**Which share of P replaced by Sb gives In4AsP3 (P-43m) the wanted mean nearest-neighbour distance**

At what share of P replaced by Sb does the mean nearest-neighbour distance of In4AsP3 (P-43m) reach 2.626 Å, within 0.009 Å? Calculations with PET-OMAD-S in UPET answer this. Runs are available only at 0, 33.3, 66.7 and 100 %.

At 100 %, the first result is 2.727 Å. The first run sat at the edge of the available settings. It came out too high. Settings on only one side are left to try. The run with 33.3 % gives 2.609 Å. The target is bracketed by 33.3 % and 100 %. A run at 66.7 %, inside that range, gives 2.652 Å. The results for 33.3 % and 66.7 % lie on either side of 2.626 Å. These two settings are neighbours, so nothing lies between them. Neither is close enough. 33.3 % comes closest, with 2.609 Å. Interpolating in a straight line gives about 47 %.

The complete set of runs is tabulated here in sequence.

| share replaced (%) | mean nearest-neighbour distance (Å) |
|---|---|
| 100 | 2.727 |
| 33.3 | 2.609 |
| 66.7 | 2.652 |